### Picking a crystal by elastic constant C33 from crystals that contain carbon

I look among 13 crystals that contain carbon for one with an elastic constant C33 of 258 GPa, to within 20 GPa. Each candidate is calculated in turn with PET-OMat-S in UPET 0.3.1. I collect the volume per atom of each candidate from earlier calculations in the table below.

```
candidate,volume per atom (Å³)
GeSnPbC (P-4m2),24.11
Hf2NbMoC4 (R3m),11.66
NbMo2CN2 (P3m1),10.61
YNbCS (R3m),15.95
Zr2HfCN2 (I4/mmm),12.28
NbSi3Ge3C (R3m),18.67
SrAs2C (R-3m),34.99
Fe3RuC4 (R3),8.87
YMnC (P4/nmm),15.01
HfNbMo2C2 (P3m1),13.79
Hf3W3CN5 (P3m1),11.06
TaSiC2 (P-6m2),12.05
CaP2C (R-3m),27.49
```

Among crystals that contain carbon, a larger volume per atom has mostly gone with a lower elastic constant C33 in earlier results, so I let the volume per atom guide my choice.

Run 1 is YMnC, giving 122 GPa.

Too low, so next a crystal with a smaller volume per atom: NbMo2CN2, at 10.61 Å³. It gives 720 GPa.

The linear estimate from the last two results is a volume per atom of roughly 14.01 Å³. The closest remaining candidate is HfNbMo2C2, at 13.79 Å³. Result: 365 GPa.

No match found. I made three runs in total. The data so far and the search rule suggest the crystal should have a volume per atom from 13.79 Å³ to 15.01 Å³, but every candidate left untried falls outside that range. The closest was HfNbMo2C2 (365 GPa).